# Tuning the volume per atom of Sr2ScTaO6 (P4/mmm) by strain along [001] under uniaxial stress

Which strain along [001] under uniaxial stress gives Sr2ScTaO6 (P4/mmm) a volume per atom of 13.356 Å³, to within 0.007 Å³? Calculations with PET-MAD-S 1.6 in UPET 0.3.1 are used to find out. Consider only 0, +0.5, +1 and +1.5 %, since runs at any other setting are not possible here.

We begin at 0 % and obtain 13.274 Å³. With the value too low, the next setting is chosen on the side indicated by the fact that stretching a crystal usually gives it more volume. This is +1 %, and the result is 13.360 Å³. The tolerance is satisfied, and the search is complete.